SrCd3F8 (Pm-3m): locating a target lattice parameter a as a function of pressure

The pressure at which the lattice parameter a of SrCd3F8 (Pm-3m) reaches 5.44 Å, within 0.01 Å, is determined from PET-OMat-S calculations performed with UPET. Runs could be performed at 0, 2, 4, 6 and 8 GPa only.

An initial run at 2 GPa yields 5.54 Å. The value obtained so far was too high. Since pressure usually shortens the lattice parameters, the search was moved to 6 GPa, where 5.47 Å was obtained. A straight line through the last two runs reaches the target at about 7.7 GPa. The nearest available setting, 8 GPa, gives 5.44 Å. The result falls within the tolerance, and the search was terminated at this point.

A complete list of the runs, in order of execution, is provided in the following table.

```
pressure (GPa),a (Å)
2,5.54
6,5.47
8,5.44
```